Our goal is a crystal with a volume per atom of 17.2 Å³, within 0.5 Å³, among 11 crystals of space group P4mm. With rev-vdW-DF2 in VASP, we calculate one candidate at a time until we find one. Below you find the mean atomic mass of each candidate, taken as known before the search starts.

```
candidate,mean atomic mass (u)
MgSn5Se6,90.97
BeSnS2,47.96
CdGe2SnO4,55.05
MgSn5S6,67.52
NiSbO3,45.69
CdGeO2,54.26
MgSn5O6,59.49
TiSbO3,43.52
Zn3Sn5O8,57.36
CuSn2SbF8,47.89
FeSbO3,45.12
```

We can guide the search with a trend seen in earlier results for crystals of space group P4mm: where the mean atomic mass is higher, the volume per atom is mostly larger as well. We begin the search with CdGe2SnO4, obtaining a volume per atom of 15.2 Å³. Too low. A crystal with a higher mean atomic mass should bring us closer, so we try MgSn5O6 with 59.49 u, which gives 17.9 Å³. A straight line through the last two results puts the target at a mean atomic mass of about 58.34 u. Of the candidates left, Zn3Sn5O8 is closest, at 57.36 u. It gives 17.3 Å³. This matches the target of 17.2 Å³, so the search stops after three runs.